**Pressure as a means to set the density of CdGeO3 (R-3c)**

The aim here is to find the pressure that gives CdGeO3 (R-3c) a density of 7.607 g/cm³, within 0.030 g/cm³. All runs use rSCAN, in VASP 6.6.1. The available runs are limited to 0, 5, 10 and 20 GPa.

Starting at 0 GPa, the value is 7.458 g/cm³.

So far the value is too low. It is known that pressure raises the density. The search therefore moves to 5 GPa, which gives 7.620 g/cm³. This lies close enough to the target of 7.607 g/cm³. The search stops after two runs.